Among 11 crystals of three elements, a crystal with an elastic constant C44 of 13 GPa, within 3 GPa, is sought. Each elastic constant C44 comes from an EAM calculation in LAMMPS, done one candidate after another. For the candidates, earlier calculations provide the volume per atom listed here.

| candidate | volume per atom (Å³) |
|---|---|
| Co2NiPt (I4/mmm) | 11.74 |
| CoPdPt (P3m1) | 13.63 |
| TaAl10W (P312) | 16.85 |
| CoCu2Ag (R-3m) | 13.37 |
| Fe2Co5Ni3 (P3m1) | 11.12 |
| Fe2Ni5Pt (P4/mmm) | 11.30 |
| FeNi2Pt (F-43m) | 11.55 |
| NiAgPt2 (R-3m) | 14.12 |
| Fe2CoNi (R-3m) | 11.26 |
| CoCuAg2 (P4mm) | 14.54 |
| AgAu2Pt (P-6m2) | 16.50 |

In earlier results for crystals of three elements, crystals with a larger volume per atom mostly show a lower elastic constant C44, and the candidates are chosen accordingly.

The search begins with AgAu2Pt, which gives 25 GPa. Since the result is too high, TaAl10W is chosen for its larger volume per atom (16.85 Å³). It gives 14 GPa. Here the result falls within the tolerance, identifying this crystal as the one looked for.